For Al2Os (I4/mmm), the share of Os replaced by Ru was sought at which the calculated Young's modulus equals 350.1 GPa within 2.0 GPa. All runs used PBEsol in VASP. Only the settings 0, 25, 50, 75 and 100 % were accessible in the calculations.

The first run, at 100 %, gives 313.4 GPa. At the outermost setting the value already fell short of the target, which leaves settings on one side only. Of these, 75 % is run next, with a result of 325.2 GPa.

The linear estimate based on the last two runs is about 22 %. Running at the nearest available setting, 25 %, yields 349.4 GPa. With this value inside the tolerance, the search is complete.